### Search among films with (11-20) faces for a given net spin moment per atom

The question is which of 15 films with (11-20) faces has a net spin moment per atom of 1.01 μB, within 0.06 μB. The net spin moment per atom is calculated for one candidate at a time with PBEsol in VASP.

Listed below is the mean nearest-neighbour distance of every candidate, as obtained in earlier calculations.

| candidate | crystal structure | film | mean nearest-neighbour distance (Å) |
|---|---|---|---|
| HoScSb2(11-20) | R-3m | 4.2 Å | 2.88 |
| MnSb(11-20) | NiAs type | 8.0 Å | 2.65 |
| AlCo(11-20) | WC type | 5.4 Å | 2.36 |
| NbVN2(11-20) | P-6m2 | 5.7 Å | 1.97 |
| MnFeTe2(11-20) | P-3m1 | 4.1 Å | 2.59 |
| CoPdO2(11-20) | R-3m | 8.4 Å | 1.88 |
| YTiC(11-20) | – | 7 Å, Ti at the surface | 2.12 |
| TiN(11-20) | WC type | 5.7 Å | 1.98 |
| CoNiPd(11-20) | P3m1 | 3.9 Å | 2.37 |
| NiPt(11-20) | R-3m | 9.4 Å | 2.53 |
| CoPd(11-20) | WC type | 9.3 Å | 2.43 |
| HfTiN2(11-20) | P-6m2 | 8.9 Å | 2.08 |
| LaCeO3(11-20) | P3m1 | 3.9 Å | 2.20 |
| CoPtO2(11-20) | R-3m | 4.2 Å | 1.86 |
| CrCuSe2(11-20) | R3m | 5.5 Å | 2.36 |

In earlier results for films with (11-20) faces, the net spin moment per atom is mostly larger where the mean nearest-neighbour distance is larger. This is used to choose the next candidate. Starting with CoPd(11-20), the calculation gives 1.11 μB. The value lies above the target, so the search turns to a smaller mean nearest-neighbour distance and takes CoNiPd(11-20), at 2.37 Å. This gives 1.02 μB. Here the search stops, since this crystal meets the target within the tolerance.